The aim is to find the biaxial strain in the (010) plane at which NiGe (Pnma) attains a density of 7.85 g/cm³, to within 0.01 g/cm³. Calculations with PBE in VASP 6.6.1 provide the answer. We restrict the runs to -0.8, 0, +0.8 and +1.6 %, and no intermediate settings are computed.

The first run, at 0 %, gives 7.94 g/cm³.

The current result is too high, and stretching a crystal usually lowers its density. The next run therefore uses +0.8 % and yields 7.89 g/cm³.

The linear estimate from the last two runs points to about +1.44 %. We run the nearest available setting, +1.6 %, and obtain 7.85 g/cm³.

With this result inside the tolerance, the search concludes.

The following table collects each run in turn, from first to last.

```
strain (%),density (g/cm³)
0,7.94
0.8,7.89
1.6,7.85
```